**The volume per atom of crystals that contain antimony and the choice of a crystal**

We now seek, among 14 crystals that contain antimony, a crystal with a volume per atom of 24.473 Å³, allowing 0.700 Å³. The volume per atom is obtained with PET-MAD-S 1.6 in UPET for one candidate after another. What we know in advance is the mean atomic mass of each candidate, shown in the table below.

```
candidate       structure  mean atomic mass (u)
Sb2O3                Pccn                    58
PtSb          zinc blende                   158
Al2GaSbN2              Cm                    46
AlIn2Sb2As             Pm                    96
Ni2Pd7Sn2Sb         P-3m1                   102
In4Sb3As             Amm2                   112
Cu3SbS4             I-43m                    55
GaInSb2               R3m                   107
BaSb2O6             P-31m                    53
In4SbAs3               Cm                   101
Al4GaSb3P2            R3m                    60
Al4Ga4Sb7As           R3m                    82
AlIn2SbN2            Imm2                    68
GaIn5Sb3As2P           Pm                    99
```

Earlier results for crystals that contain antimony show that those with a higher mean atomic mass mostly have a larger volume per atom. This guides the choice of the next candidate.

For In4SbAs3, the first candidate, the calculation gives a volume per atom of 29.932 Å³. Too high. Following the rule of thumb, we choose Al4Ga4Sb7As, whose mean atomic mass of 82 u is lower, and find 28.357 Å³. The result lies above the target. We therefore turn to a crystal with a lower mean atomic mass, namely Al4GaSb3P2 (60 u), and obtain 25.569 Å³. A linear estimate from the last two results places the target near a mean atomic mass of 51 u. The closest candidate left is BaSb2O6, with 53 u. It yields 15.879 Å³. By a linear estimate the target should lie at a mean atomic mass of about 59 u. No remaining candidate is closer than Sb2O3, at 58 u, and its result is 16.662 Å³. The search therefore finishes without finding the crystal it was meant to find. From the values obtained and the rule behind the choice of candidates, one expects that crystal to have a mean atomic mass in the range from 58 u to 60 u. The candidates still untried all lie outside this range. The closest value seen so far is 25.569 Å³, obtained for Al4GaSb3P2.